At which biaxial strain in the (001) plane does the band gap of Cu3AsS4 (Pmn2_1) come to 0.240 eV, within 0.010 eV? This is determined with r2SCAN in VASP 6.6.1. Calculations are available for -1.6, -0.8, 0 and +0.8 % only.

Starting at 0 %, a value of 0.212 eV is obtained.

This is too low, and the direction of the required change is not known from one run, so a second run is made at +0.8 %. It gives 0.167 eV.

A linear estimate from the last two runs places the target at about -0.50 %, so the nearest available setting, -0.8 %, is used. It gives 0.263 eV.

Neither -0.8 % nor 0 %, adjacent among the available settings, gives a result within the tolerance, although the target of 0.240 eV lies between them. The closest result, 0.263 eV, is obtained for -0.8 %. The target would be reached at about -0.44 % on a linear estimate.